The task is to find the share of Na replaced by K that gives Na3SbS4 (I-43m) a maximum zone-centre vibration frequency of 375.0 cm⁻¹, to within 1.0 cm⁻¹. The maximum zone-centre vibration frequency is calculated with r2SCAN in the unnamed plane-wave code. Runs are possible at 0, 33.3, 66.7 and 100 % and at no other setting.

The first run, at 66.7 %, gives 369.4 cm⁻¹. This is too low. One run does not show which way to go, so a second run follows at 33.3 %. It gives 374.4 cm⁻¹. This meets the target of 375.0 cm⁻¹ within the tolerance. The search stops after two runs.